The density of states near the Fermi level of ZrNbRu2Si2 (Pm) is to be brought to 0.72 states/eV per atom, within 0.01 states/eV per atom, by adjusting the biaxial strain in the (010) plane. All runs use PBEsol in VASP. Results can be obtained at -1, 0, +1 and +2 %. Intermediate or additional settings are not available.

At 0 %, the initial calculation yields 0.62 states/eV per atom.

The first value lies below the target. To determine which way to proceed, a second calculation is made at +1 %, giving 0.67 states/eV per atom.

A linear estimate from the last two results places the target near +2.0 %. At +2 %, the closest setting available, the value is 0.72 states/eV per atom.

This lies within the tolerance, and the search ends here.